At which pressure does the volume per atom of GeBi2Te2S2 (Imm2) reach 27.3 Å³, within 0.2 Å³? Calculations with r2SCAN in VASP 6.6.1 answer this. Calculations can be done at 0, 2, 4 and 6 GPa and at no other setting.

Starting at 0 GPa, the result is 30.5 Å³. It is known that pressure lowers the volume per atom. With the current value too high, the search continues at 2 GPa, which yields 28.9 Å³. A straight line through the two latest results crosses the target near 4.0 GPa. The closest available setting is 4 GPa, and it yields 27.7 Å³. The last step went the right way but not far enough, so the next run is at 6 GPa, further on. It gives 26.8 Å³. The neighbouring settings 4 GPa and 6 GPa give results on either side of 27.3 Å³, but neither lies within the tolerance. The closer of the two is 4 GPa, with 27.7 Å³. A straight line between the two results reaches 27.3 Å³ at about 4.9 GPa.

Every run described above is included in the table below, which keeps the order in which the runs were made.

```
pressure (GPa),volume per atom (Å³)
0,30.5
2,28.9
4,27.7
6,26.8
```